**Selecting from crystals that contain aluminium by band gap**

Among 12 crystals that contain aluminium, which has a band gap of 1.5 eV, within 0.1 eV? To find out, we calculated the band gap of one candidate at a time with PBEsol in VASP. From earlier calculations, the volume per atom of each candidate is known. We list these values here.

\begin{tabular}{lr}
\hline
candidate & volume per atom (Å³) \\
\hline
Al7GaO12 (P1) & 8.70 \\
ScAl3N4 (P-43m) & 11.38 \\
ScAl3N4 (P1) & 11.21 \\
Al2Cu (P-1) & 14.30 \\
AlGa3P4 (Pmm2) & 20.16 \\
YAl3N4 (Cmc2\_1) & 11.98 \\
YAl3N4 (P-1) & 11.75 \\
AlGaInBAs4 (P1) & 21.59 \\
ScAl2As3 (P3m1) & 24.46 \\
TiAl (rock salt) & 17.92 \\
ScAl3 (I4/mmm) & 17.43 \\
Sc3Al5N8 (Cm) & 11.66 \\
\hline
\end{tabular}

For crystals that contain aluminium, earlier results indicate that the band gap is mostly smaller where the volume per atom is larger. The choice of candidates follows this trend.

The search begins with Al7GaO12. Its band gap is 5.3 eV.

Since the result is too high, we moved to a larger volume per atom and calculated AlGa3P4 (20.16 Å³), obtaining 1.5 eV.

That matches the target of 1.5 eV, so this is the crystal sought, found after two runs.